**Searching films that contain germanium for the desired surface energy**

This section follows a search through 13 films that contain germanium for a surface energy of 0.809 J/m², with a tolerance of 0.060 J/m², where each candidate was calculated in turn with HSE06 in the unnamed plane-wave code.

The following table gathers the mean nearest-neighbour distance of the candidates, taken from earlier calculations.

| candidate | crystal structure | film | mean nearest-neighbour distance (Å) |
|---|---|---|---|
| MgAg2GeTe4(100) | I-42m | 15.8 Å | 2.65 |
| K2Ge2Pb2O7(10-10) | P-3 | 10.0 Å | 1.95 |
| GeO2(10-11) | P3_121 | 3.4 Å | 1.85 |
| CuGe2As3(010) | Cc | 17.8 Å | 2.37 |
| Zn2GeSnAs4(100) | I-4 | 8.6 Å | 2.45 |
| GeSn4Te5(100) | I4 | 14.7 Å | 2.90 |
| MgGeO3(10-11) | R-3 | 12.3 Å | 1.86 |
| Ag2GeTeS2(100) | Imm2 | 6.2 Å | 2.35 |
| IrGeP(010) | Pmn2_1 | 10.8 Å | 2.32 |
| Ca2Ge3O8(110) | C2/m | 10.3 Å | 1.87 |
| SrCoGe2O6(001) | C2/c | 7.9 Å | 1.83 |
| In2GeTe(110) | I-42d | 4.5 Å | 2.68 |
| ZnGeO3(100) | Pnma | 7.6 Å | 1.86 |

Earlier results for films that contain germanium show that those with a larger mean nearest-neighbour distance mostly have a lower surface energy, and this guided the choice of candidates.

1. Starting with CuGe2As3(010), the calculation yields 0.676 J/m².
2. The value is too low, which points to a crystal with a smaller mean nearest-neighbour distance, and Ag2GeTeS2(100), whose mean nearest-neighbour distance is 2.35 Å, yields 0.286 J/m².
3. Against the expected trend, the result for Ag2GeTeS2(100) lies further from the target, a sign that more than the mean nearest-neighbour distance matters. The search proceeds. As the result falls short of the target, K2Ge2Pb2O7(10-10), with a smaller mean nearest-neighbour distance of 1.95 Å, is calculated next and gives 0.603 J/m².
4. Being too low, the result leads to SrCoGe2O6(001), a candidate with a smaller mean nearest-neighbour distance of 1.83 Å. Its calculation gives 0.802 J/m².

This is the crystal the search was looking for, so no further candidates were examined.